## Adjusting the thickness of a film with (11-20) faces until WP (WC type) has the required work function

I looked for the thickness of a film with (11-20) faces at which the work function of WP (WC type) hits 4.71 eV (tolerance 0.01 eV), using PW91 in VASP. Relaxation was done separately, with PBEsol. Runs are only available at 4.8, 6.4, 8 and 9.6 Å.

I started at 6.4 Å and got 4.64 eV. That falls short, and the direction isn't clear from one run. At 4.8 Å I get 4.51 eV. Wrong way. Going to the other side, 8 Å gives 4.71 eV. Close enough to 4.71 eV, so that ends the search after three runs.